There are 13 candidates, all crystals of four elements. The goal is a mean nearest-neighbour distance of 2.33 Å, with a tolerance of 0.04 Å. Calculations use PBE in VASP 6.6.1, one crystal at a time.

Below, each candidate appears with its known mean atomic mass.

```
candidate,mean atomic mass (u)
Na4ZrCO6 (C2),24.27
Sc4AlInN6 (Cmmm),33.81
HfPbSO2 (P4/mmm),89.95
K3Bi2PS6 (P-3m1),63.22
YScInN3 (P-3m1),48.45
Al3Ga2InSb6 (P31m),88.81
FeNi2OsB4 (Pm),50.84
Sr2ZrMnO6 (P4/mmm),41.74
Al4Ga4P3N5 (Pm),34.36
GeSnSb4Se8 (P2/m),93.58
Na4Te6CO (P-62m),73.80
NbW2CN2 (Cm),83.44
CdSi2GeO7 (C2),32.11
```

Earlier results for crystals of four elements show a trend. Those with a higher mean atomic mass mostly have a larger mean nearest-neighbour distance. This guides the choice. Na4ZrCO6 is calculated first. It gives 1.83 Å. This undershoots. The search turns to K3Bi2PS6, whose mean atomic mass is higher at 63.22 u. The result is 2.87 Å. The linear estimate calls for a mean atomic mass near 43.00 u. The closest remaining candidate is Sr2ZrMnO6, with 41.74 u. The result is 2.12 Å. By a linear estimate, the target lies near a mean atomic mass of 47.75 u. The next candidate is YScInN3 (48.45 u), the closest left. It gives 2.34 Å. This crystal fits the requirement. No further candidates are needed.